At which thickness of a hydrogen-capped film with (110) faces does the minimum direct gap of C (diamond) come to 2.788 eV, within 0.040 eV? This is found out here by a series of calculations with PBE, carried out in GPAW. The choice of settings is limited, since a run can be set up only at 3.8, 6.3, 8.8 and 11.4 Å.

At 6.3 Å, the first run gives 2.272 eV. This value is too low. From a single run it cannot be told in which direction to go, so a second run is made at 8.8 Å. It gives 2.116 eV.

The value has moved away from the target. The setting is therefore changed in the other direction, to 3.8 Å, where 2.760 eV is obtained. The required accuracy has been reached, and the search is finished with three runs.